### Search among crystals of two elements for a specified value of the density

Which of 9 crystals of two elements has a density of 3.6 g/cm³, to within 0.4 g/cm³, is determined by calculating one candidate after another with BLYP in VASP 6.6.1. Known values of the mean atomic mass are collected for every candidate in the table below.

| candidate | structure | mean atomic mass (u) |
|---|---|---|
| TlBi2 | P6/mmm | 207.45 |
| CuAu | R-3m | 130.26 |
| SrTe | rock salt | 107.61 |
| BN | zinc blende | 12.41 |
| ScGe | Cmcm | 58.79 |
| CoO | CsCl type | 37.47 |
| Ta3Cu | I4/mmm | 151.60 |
| TaN | rock salt | 97.48 |
| SiC | zinc blende | 20.05 |

For crystals of two elements, a higher mean atomic mass has been found in earlier results to go mostly with a higher density, and the selection was guided accordingly.

A first calculation is performed for SrTe and yields a density of 4.5 g/cm³. As the value exceeds the target, a candidate with a lower mean atomic mass is chosen, namely TaN (97.48 u), which yields 14.4 g/cm³. Contrary to the expected trend, the value for TaN lies further from the target. This shows that the mean atomic mass is not the only relevant factor, and further candidates are calculated. With the result above the target, BN is selected next for its lower mean atomic mass of 12.41 u. This yields 3.4 g/cm³. As this value lies within the tolerance of the target, the search among the crystals was concluded with this candidate.